This search fixes the thickness of a film with (10-10) faces for which PtTe (NiAs type) reaches a mean nearest-neighbour distance of 2.72 Å, give or take 0.01 Å. Calculations: PBEsol, VASP. The only settings we can calculate are 3.7, 7.3, 11 and 14.6 Å.

Starting point 14.6 Å. Result: 2.77 Å. Since the first run already uses an extreme setting and its value is too high, the search can only move one way. 11 Å is next and gives 2.76 Å. Right direction, too short a step. The next run at 3.7 Å gives 2.72 Å. Done after three runs: 3.7 Å yields 2.72 Å, close enough to 2.72 Å.

Below, every run from this note appears in the order of execution.

```
thickness (Å)  mean nearest-neighbour distance (Å)
14.6                                          2.77
11                                            2.76
3.7                                           2.72
```